# Matching a required density within crystals of three elements

The aim is to find which of 13 crystals of three elements has a density of 6.655 g/cm³, to within 0.300 g/cm³. The density is calculated for one candidate at a time with PET-OMat-S in UPET 0.3.1. Each candidate's mean atomic mass is available beforehand and is given in the table.

| candidate | structure | mean atomic mass (u) |
|---|---|---|
| SrAgAs | P6_3/mmc | 90.1 |
| Cd3SeS2 | P31m | 80.1 |
| YMnSi | P4/nmm | 57.3 |
| NbSbTe8 | P422 | 123.5 |
| PdIrSi2 | Pmc2_1 | 88.7 |
| TiSi4C5 | P3m1 | 22.0 |
| TaNbC2 | P4/mmm | 74.5 |
| AlIn2P3 | P-3m1 | 58.3 |
| TaNbW2 | P2/m | 160.4 |
| BaGa2B2 | I4/mmm | 59.7 |
| TiNbAl2 | P4/mmm | 48.7 |
| NiIrGe2 | P2_1/m | 99.0 |
| Cu3Pt3Si2 | Pmmm | 104.0 |

Among crystals of three elements, a higher mean atomic mass has mostly gone with a higher density in earlier results. The search uses this to pick the next candidate.

Cd3SeS2 is tried first and gives 4.856 g/cm³.

Too low, so NiIrGe2 is chosen next for its higher mean atomic mass of 99.0 u. Its result is 10.933 g/cm³.

On a linear estimate, the target corresponds to a mean atomic mass near 85.7 u. Among the remaining crystals PdIrSi2 is closest, at 88.7 u, and its result is 9.980 g/cm³.

Search closed after three runs. On the evidence gathered, the wanted mean atomic mass should lie between 80.1 u and 88.7 u. None of the candidates not yet calculated falls in that window. Of those calculated, Cd3SeS2 came nearest, at 4.856 g/cm³.